From 11 crystals of space group Pm, find one with a mean nearest-neighbour distance of 2.792 Å, to within 0.040 Å. Candidates are calculated singly with r2SCAN+D4 in the unnamed code. For all candidates, the mean atomic mass is given below:

```
candidate	mean atomic mass (u)
BiSbP2O8	43
In4Se3S	91
BiSbAs2O8	51
MgZnCd2Te4	103
MgZnCd2S4	55
Zn8TeSe3S4	63
Bi4SeS5	108
BiSbAsPO8	47
In4TeSe2S	97
Cd8TeSe3S4	87
Zn4Cd4TeSe3S4	75
```

To choose the next candidate, use the trend seen earlier for crystals of space group Pm: those with a higher mean atomic mass mostly have a larger mean nearest-neighbour distance. For Zn4Cd4TeSe3S4, the first candidate, the calculation gives 2.442 Å. To bring the value up, In4TeSe2S is taken next, since its mean atomic mass is higher (97 u). The result is 2.631 Å. Since the value is too low, the search moves to a higher mean atomic mass. The choice is Bi4SeS5 (108 u), which gives 2.780 Å. Match found. The search is complete after three runs.